**Finding a chosen formation energy among crystals of space group R3m**

Here the question is which of 11 crystals of space group R3m gives a formation energy of -0.65 eV/atom. A deviation of 0.03 eV/atom is allowed. The formation energy is calculated candidate by candidate, using SevenNet-0+D3(BJ) in SevenNet. Earlier calculations give the volume per atom of each candidate. The table lists them.

| candidate | volume per atom (Å³) |
|---|---|
| SbAsTe2S | 26.77 |
| InCdBiTe | 36.70 |
| GaInSe2 | 27.27 |
| Mg2Sn3O5 | 15.43 |
| GaInS2 | 23.56 |
| WS2 | 17.40 |
| GaInTe2 | 32.62 |
| Zn5Hg2Te6S | 28.65 |
| Ga2SeS | 22.93 |
| InSbTeSe2 | 27.30 |
| Ga2In2SbAs3 | 27.06 |

Earlier results for crystals of space group R3m show a trend. Those with a larger volume per atom mostly have a higher formation energy. This guides the choice.

Start with Ga2In2SbAs3. The calculation gives -0.16 eV/atom.

This lies above the target. A smaller volume per atom should help. Ga2SeS is taken next, with a volume per atom of 22.93 Å³. The result is -0.64 eV/atom.

The value lies within the tolerance. The crystal we wanted has been found.